At what strain along [010] under uniaxial stress does HfTiO4 (C2/m) reach a volume per atom of 12.494 Å³, within 0.009 Å³? To find out, I run calculations with PBEsol in VASP. The calculations can be set up at -1.5, 0, +1.5 and +3 %, and at no other settings.

Starting at 0 %, the calculation gives 12.541 Å³. So far the result is too high. It is known that stretching a crystal usually gives it more volume. That points to -1.5 % as the next setting, and it gives 12.492 Å³. That is close enough to the target of 12.494 Å³, and the search stops after two runs. Between the runs, an interpolation puts the exact value of 12.494 Å³ at about -1.44 %.